Matching a prescribed density of states near the Fermi level within a set of films that contain vanadium

Which of 10 films that contain vanadium has a density of states near the Fermi level of 0.389 states/eV per atom, within 0.020 states/eV per atom? We calculate density of states near the Fermi level for one candidate at a time, at the PBE level with VASP.

For each candidate, the mean nearest-neighbour distance from earlier calculations is shown below.

```
candidate,crystal structure,film,mean nearest-neighbour distance (Å)
TaVC2(110),P4/mmm,4.4 Å,2.07
VCo2NiSi2(100),Pmn2_1,7.3 Å,2.25
VB(110),rock salt,9.1 Å,2.10
TaVO4(010),Cmmm,10.1 Å,1.97
Ta3V2W5(100),–,"8 Å, V at the surface",2.68
HfTiVN3(010),Imm2,8.7 Å,2.09
VWO4(100),Cmmm,13.3 Å,1.91
VWCN(11-20),R3m,7.6 Å,1.95
VNiPt(110),Imm2,4.3 Å,2.43
TaNbVC3(010),Imm2,8.8 Å,2.09
```

Earlier results for films that contain vanadium indicate that those with a larger mean nearest-neighbour distance mostly have a higher density of states near the Fermi level, which is used to guide the search.

1. The first candidate, VB(110), gives a density of states near the Fermi level of 0.909 states/eV per atom.
2. A smaller mean nearest-neighbour distance is needed, and VWO4(100) (1.91 Å) is calculated next, returning 0.389 states/eV per atom.

The result matches the target of 0.389 states/eV per atom, so this crystal is the one sought.